The aim is the thickness of a film with (110) faces giving Li2BrCl (P4/mmm) an electron affinity of 1.53 eV, within 0.01 eV, found by PBE calculations in GPAW 26.7.0. The runs are restricted to 5.3, 10.7, 16 and 21.4 Å.

At 21.4 Å the result is 1.51 eV.

The next run uses 10.7 Å and gives 1.57 eV. It lies on the only remaining side, because the first run, at an extreme setting, was too low.

With the target bracketed by 10.7 Å and 21.4 Å, a run at 16 Å yields 1.53 eV.

This meets the target within the tolerance and concludes the search.